Which of the crystals of three elements has the wanted effective electron mass?

We look for a crystal with an effective electron mass of 1.626 mₑ, within 0.020 mₑ. There are 9 crystals of three elements to choose from. Each candidate is calculated on its own, with BEEF-vdW in VASP.

Earlier calculations provide one more number per candidate, the band gap. See the table.

| candidate | structure | band gap (eV) |
|---|---|---|
| LuBiO4 | I4_1/a | 0.62 |
| NaBeBi | P6_3/mmc | 0.70 |
| ScAuO2 | R-3m | 1.82 |
| ZrHf3O8 | P1 | 3.95 |
| YGaO3 | cubic perovskite | 2.81 |
| LiGaS2 | I-42d | 3.00 |
| Zn2TeSe | I-42d | 0.97 |
| ScAuTe2 | R-3m | 0.32 |
| LuSbO4 | I4_1/a | 2.21 |

We use a trend from earlier results. In crystals of three elements, a larger band gap usually comes with a larger effective electron mass. Candidate 1 is LiGaS2. We get an effective electron mass of 0.387 mₑ. Too low. We move to a larger band gap and choose ZrHf3O8, whose band gap is 3.95 eV. The result is 1.613 mₑ. This matches the target of 1.626 mₑ. The search ends here.